Our aim is a mean nearest-neighbour distance of 1.819 Å for HfTiSi2O8 (Pmmm), within 0.002 Å, by choosing the biaxial strain in the (010) plane. We find the right setting through PBEsol calculations done with VASP 6.6.1. Calculations can be run only at the settings -4.5, -3, -1.5 and 0 %.

We start with 0 % and obtain 1.852 Å. We know that stretching a crystal usually moves its atoms apart. With the current value too high, this points to -1.5 % as the next setting, and the run there gives 1.836 Å. A straight line through the last two runs reaches the target at about -3.1 %. The nearest setting available is -3 %, which gives 1.820 Å. With this, the target of 1.819 Å is met within the tolerance, and we stop.